### Which pressure gives Si2CO6 (C2) the band gap I wanted

I searched for the pressure at which the band gap of Si2CO6 (C2) comes to 6.18 eV, with a tolerance of 0.02 eV, running LDA in GPAW 26.7.0. The crystal structures come from a prior PBEsol relaxation. Runs are only possible at 0, 2.5, 5 and 10 GPa, so I'll stick to those.

First I tried 5 GPa. That gives 6.44 eV. This is above the target, but one run isn't enough to know where to go, so the second run was at 10 GPa, giving 6.66 eV. The straight line through the last two results hits the target around -0.9 GPa. The closest setting is 0 GPa, and that gives 6.17 eV. That is within the tolerance, so I stopped there.

Here are all the runs I just described, in the order I made them:

\begin{tabular}{lr}
\hline
pressure (GPa) & band gap (eV) \\
\hline
5 & 6.44 \\
10 & 6.66 \\
0 & 6.17 \\
\hline
\end{tabular}